Protocol: finding a chosen band gap within a set of crystals of space group I-42d

Which of 8 crystals of space group I-42d has a band gap of 3.663 eV, within 0.100 eV? The band gap is calculated for one candidate at a time with HSEsol in the unnamed plane-wave code. The structures used here had been relaxed beforehand with a different method, r2SCAN.

The mean atomic mass of each candidate is already known and is listed below.

```
candidate  mean atomic mass (u)
Mg2SeS                       40
Zn2SeS                       60
SnS2                         61
GeS2                         46
Cd2SeS                       84
InAgSe2                      95
Hg2SeS                      128
CdGeAs2                      84
```

Earlier results for crystals of space group I-42d show that those with a higher mean atomic mass mostly have a smaller band gap. This guides the choice of the next candidate.

We start with Cd2SeS. Its band gap comes out as 1.607 eV.

The value is too low. We move to a lower mean atomic mass and take GeS2 (46 u), which gives 3.614 eV.

With this the search is complete. This crystal meets the target of 3.663 eV within the tolerance.